The task is to find the share of Sb replaced by P for which the Debye temperature of AlSb (zinc blende) equals 407 K, allowing 10 K. Runs are done with PET-OMAD-S in UPET 0.3.1. Calculations are limited to the settings 0, 25, 50, 75 and 100 %.

Starting at 50 % gives 353 K. Since the value is too low and one run cannot show the trend, a run at 25 % follows. It gives 305 K.

The last two runs, joined by a straight line, meet the target at roughly 78 %. Using 75 %, the nearest available, gives 413 K. That meets the target of 407 K within tolerance. No further runs needed.